# Hf3Ti3N4O6 (Cm): the biaxial strain in the (001) plane required for a prescribed mean nearest-neighbour distance

For Hf3Ti3N4O6 (Cm), we searched for the biaxial strain in the (001) plane yielding a mean nearest-neighbour distance of 1.9951 Å within 0.0030 Å, with each run calculated at the SevenNet-l3i5+D3(BJ) level in SevenNet. Runs can be carried out only at -1.2, 0, +1.2 and +2.4 %, with no intermediate settings.

The search starts at 0 % with a result of 1.9766 Å.

With the current value too low, the choice of the next setting follows from the fact that stretching a crystal usually moves its atoms apart. Accordingly, +1.2 % is calculated next and yields 1.9892 Å.

This moves toward the target without reaching it, and the next run, further on at +2.4 %, yields 2.0026 Å.

The target of 1.9951 Å lies between the results for the neighbouring settings +1.2 % and +2.4 %, but neither result is within the tolerance. The closer of the two is +1.2 %, with 1.9892 Å, and a straight line between the two results reaches the target at about +1.7 %.